The goal is the pressure at which MnGeO3 (R3c) has a band gap of 0.432 eV, to within 0.020 eV. Runs use PBEsol in SIESTA. The crystal structures were relaxed beforehand with r2SCAN. Runs are only possible at the settings 0, 5, 7.5 and 10 GPa.

The first run, at 0 GPa, gives 0.000 eV. Since the first run already sat at the end of the range and fell short of the target, only settings on one side are left. Next is 7.5 GPa: 0.319 eV. The last two runs, joined by a straight line, point to about 10.2 GPa. The closest setting we can use is 10 GPa, giving 0.420 eV. The result lies within the tolerance, and the search ends after three runs.